Find the strain along [001] under uniaxial stress at which AlFe (CsCl type) has a transverse strain of 0.7 %, within 0.1 %. The runs use MACE-MPA-0 in MACE 0.3.16. Only the settings -2, -1, +1 and +2 % can be used for runs.

We begin at +1 % and obtain −0.4 %.

With the value too low and given that a crystal that is stretched in one direction usually shrinks across it, the search moves to −2 %. Result: 0.7 %. Close enough to 0.7 %, within the tolerance. Done.